This section determines, by LDA calculations in CP2K 2026.2, the pressure for which the volume per atom of Ti (fcc) is 15.6 Å³, within 0.1 Å³. Calculations can be carried out only at the following settings: 0, 4, 8 and 12 GPa.

The first run, at 0 GPa, gives 16.1 Å³. At this stage the result was too high. It is known that pressure lowers the volume per atom. Accordingly, the search moved to 8 GPa, where the calculated value was 15.2 Å³.

Drawing a straight line through the two latest results gives about 4.4 GPa for the target. The run is made at 4 GPa, the nearest available setting, and yields 15.6 Å³. This result lies within the tolerance, and the search ended.